Among 14 crystals that contain selenium, we looked for one with a formation energy of -0.509 eV/atom, within 0.030 eV/atom. The formation energy was calculated with PBEsol in VASP 6.6.1, candidate by candidate. We already had the mean atomic mass of all candidates. Here it is.

| candidate | structure | mean atomic mass (u) |
|---|---|---|
| GeSnSe3S | P1 | 76.72 |
| V2TeSe | P-6m2 | 77.11 |
| TaCu3SeS3 | R3m | 68.34 |
| CrGe2SeS2 | Immm | 56.72 |
| Li2GeSe3 | Imm2 | 53.90 |
| Be2SeS | I-42d | 32.26 |
| CdSe | NiAs type | 95.69 |
| ZnCd5Se4S2 | P3m1 | 83.95 |
| Na3AgSb4Se7S | Cm | 78.05 |
| Mg3CdSe2S2 | Pm | 50.92 |
| Zn6Te3SeS2 | P31m | 76.51 |
| Ga2CuAgSe4 | Aem2 | 78.34 |
| Pt4TeSe4S3 | P3m1 | 110.00 |
| Na5LiSe6 | Amm2 | 49.64 |

We relied on a trend seen in crystals that contain selenium. Where the mean atomic mass was higher, the formation energy was mostly higher too. The next candidate was picked on that basis.

TaCu3SeS3 was calculated first. The formation energy was -0.594 eV/atom. This was too low. We picked Zn6Te3SeS2, with a higher mean atomic mass of 76.51 u. The result was -0.519 eV/atom. That result lay within the tolerance. This was the crystal looked for, found after two runs.